A target density among crystals that contain tin

The target is a density of 11.95 g/cm³, with a tolerance of 0.30 g/cm³. We compute candidates from 10 crystals that contain tin one after the other, using LDA in GPAW.

Each candidate comes with a known mean atomic mass, as listed here:

| candidate | structure | mean atomic mass (u) |
|---|---|---|
| SnO2 | P6_222 | 50.24 |
| YPt2Sn | Heusler | 149.44 |
| Si2Ge3Sn | I-4m2 | 65.46 |
| Pd3Sn | P-6m2 | 109.49 |
| Ti2SnC | P6_3/mmc | 56.61 |
| LaTaSn2O6 | Fm-3m | 65.33 |
| ScPd2Sn | Heusler | 94.13 |
| Si2Sn | P3m1 | 58.29 |
| ZrGe2SnO6 | P4/mmm | 45.12 |
| Hf4CdSnC2 | P-6m2 | 121.14 |

For crystals that contain tin, earlier results link a higher mean atomic mass with a higher density in most cases. The next choice relies on this.

Candidate one is ScPd2Sn, which yields 9.41 g/cm³.

This is too low, so we take a crystal with a higher mean atomic mass next: Hf4CdSnC2, whose mean atomic mass is 121.14 u. It gives 12.11 g/cm³.

With its value inside the tolerance around the target of 11.95 g/cm³, this crystal completes the search after two runs.